Finding a target band gap among crystals that contain selenium

Which of 8 crystals that contain selenium has a band gap of 1.199 eV, within 0.040 eV? This is answered by calculating the band gap of one candidate at a time, with PBEsol0 in PySCF 2.15.1. The crystal structures had been relaxed with PBEsol before these calculations were made. The table below lists the mean atomic mass of each candidate, which was known before the search began.

| candidate | structure | mean atomic mass (u) |
|---|---|---|
| Cd3HgTe2SeS | P3m1 | 113.01 |
| CdSe | wurtzite | 95.69 |
| Pb2SeS | P3m1 | 131.36 |
| Pb4TeSe3 | C2/m | 149.16 |
| Pb2TeSe | R-3m | 155.24 |
| Zn4Te3Se | P-4m2 | 90.41 |
| CdPb2Se3 | P-3m1 | 127.29 |
| ZnCdSe2 | P3m1 | 83.93 |

Within crystals that contain selenium, previous results show an opposite trend between the two properties: as the mean atomic mass increases, the band gap mostly decreases. The next candidate is chosen with this in mind.

For the first candidate, Pb4TeSe3, the calculation gives 1.296 eV. That is above the target. The next candidate therefore has a higher mean atomic mass: Pb2TeSe, at 155.24 u, which gives 1.194 eV. This is the crystal that was looked for, found after two runs.